This example searches 15 crystals of space group Cm that contain phosphorus for a band gap of 1.49 eV, within 0.06 eV. Using Quantum ESPRESSO 7.5 with PBE, we calculate the candidates one by one.

The following table lists the candidates together with their mean atomic mass, which is already known.

| candidate | mean atomic mass (u) |
|---|---|
| Ga4Sb2AsP | 79 |
| GaIn4Sb4P | 105 |
| Ga5AsP3N | 53 |
| Al2In3As2P3 | 64 |
| AlGa3As3P | 61 |
| AlGa3Sb3P | 79 |
| Ga3In3As2P4 | 69 |
| Al3GaAs3P | 51 |
| AlIn2Sb2P | 89 |
| AlIn4AuAs5P | 91 |
| Al4GaIn2As6P | 63 |
| AlGa3Bi3P | 112 |
| Li3PSe3S | 40 |
| B8PN7 | 13 |
| Al3As2P | 44 |

Earlier results for crystals of space group Cm that contain phosphorus show that those with a higher mean atomic mass mostly have a smaller band gap, and this guides the choice of candidates. The search starts with Ga3In3As2P4, which gives 0.28 eV. That is too low, so the next candidate should have a lower mean atomic mass: Li3PSe3S, at 40 u. It gives 2.00 eV. A linear estimate from the two most recent results suggests a mean atomic mass of roughly 49 u. The closest candidate left is Al3GaAs3P, at 51 u, which yields 1.39 eV. Below the target: a lower mean atomic mass is needed, and Al3As2P, at 44 u, gives 1.46 eV. This matches the target within the tolerance, so this crystal is the one we were looking for.